**Screening crystals that contain cobalt for a given maximum zone-centre phonon frequency without LO shift**

Using PBEsol in the unnamed plane-wave code, we calculate the maximum zone-centre phonon frequency without LO shift of 9 crystals that contain cobalt one by one until a value of 410.58 cm⁻¹, within 7.00 cm⁻¹, is found.

The candidates and their known mean atomic mass are as follows.

```
candidate             mean atomic mass (u)
MgCo3O4 (P3m1)                          33
MgCo3O4 (P4/mmm)                        33
Mn5CoSi6 (Immm)                         42
TaAlCoRh (P4mm)                         92
Al2GaCo3 (P4/mmm)                       50
Al6Co3PtRu2 (P4/mmm)                    61
Mn4FeCo3 (P4/mmm)                       57
Ga3Co2Ir (P4/mmm)                       87
Mn4Co3Pd (P4/mmm)                       63
```

Among crystals that contain cobalt, a higher mean atomic mass mostly goes with a lower maximum zone-centre phonon frequency without LO shift, according to earlier results. The search uses this trend.

The calculation begins with Mn5CoSi6 and yields 476.82 cm⁻¹. The value is too high. We therefore turn to Mn4FeCo3, whose mean atomic mass is higher at 57 u, and obtain 312.85 cm⁻¹. A straight line through the last two results puts the target at a mean atomic mass of about 48 u. Of the remaining candidates, Al2GaCo3 comes nearest (50 u), and it gives 399.71 cm⁻¹. No untried candidate has a mean atomic mass in the interval from 42 u to 50 u, which is where the results and the search rule locate the wanted crystal. The search therefore stops here. The nearest result was that of Al2GaCo3, 399.71 cm⁻¹.